Target minimum direct gap in crystals of four elements

The minimum direct gap of 14 crystals of four elements is calculated one by one with r2SCAN (VASP 6.6.1) until one reaches 0.65 eV within 0.03 eV. Crystal structures were relaxed with PBE+D3(BJ) before these calculations. Known mean atomic mass for all candidates:

| candidate | structure | mean atomic mass (u) |
|---|---|---|
| AlSbTeSe2 | R3m | 87 |
| ZnCdSnO3 | P4mm | 57 |
| GaInTeSe | Cm | 98 |
| Hf2PS2Cl | Pm | 81 |
| TiSn3Se5S3 | P3m1 | 75 |
| ZrSn4Se2S8 | P3m1 | 65 |
| BiSbTe2S | R3m | 124 |
| GeSnSe2S2 | Pm | 69 |
| Hf2TiSnS8 | Cm | 65 |
| InCuI3Br | Cm | 106 |
| AlB3PN3 | Cm | 17 |
| CaBiS2F | P4/nmm | 66 |
| LaYGeI2 | R3m | 111 |
| MgCd2Sn3O6 | P4mm | 58 |

Previous results for crystals of four elements: higher mean atomic mass, mostly smaller minimum direct gap. Used to order the candidates.

First candidate: Hf2TiSnS8. Minimum direct gap: 0.83 eV.

Above target, so higher mean atomic mass next: TiSn3Se5S3, mean atomic mass 75 u, gives 0.59 eV.

Linear estimate puts the mean atomic mass at about 72 u, so GeSnSe2S2 (69 u) is next. It gives 0.64 eV.

Accepted as the crystal looked for. Total: three runs.